Target: a minimum direct gap of 3.817 eV, within 0.100 eV, among 10 crystals that contain magnesium. Candidates were calculated one by one with GLLB-SC in GPAW 26.7.0. Before the calculations, the structures were relaxed using PBEsol.

Known values of the mean atomic mass for the candidates are as follows.

| candidate | structure | mean atomic mass (u) |
|---|---|---|
| MgPbSeS | R3m | 85.63 |
| MgZnO2 | R3m | 30.42 |
| Mg6ZnCdO8 | P4/mmm | 28.23 |
| MgTe | zinc blende | 75.95 |
| MgF2 | rutile | 20.77 |
| Mg3AsH3 | Pm-3m | 21.55 |
| Mg3Cd3TeS5 | P3m1 | 58.17 |
| MgCd5TeSe5 | Cm | 92.40 |
| Mg2Pt3O8 | R-3m | 58.60 |
| MgPb4SeS4 | Cm | 106.03 |

For crystals that contain magnesium, earlier results show that a higher mean atomic mass mostly goes with a smaller minimum direct gap. The choice of candidate follows this.

We began with Mg6ZnCdO8, which gives 4.864 eV. That is too high, so next is a crystal with a higher mean atomic mass: MgZnO2, at 30.42 u. It gives 3.857 eV. This is the crystal sought, so the search ends here.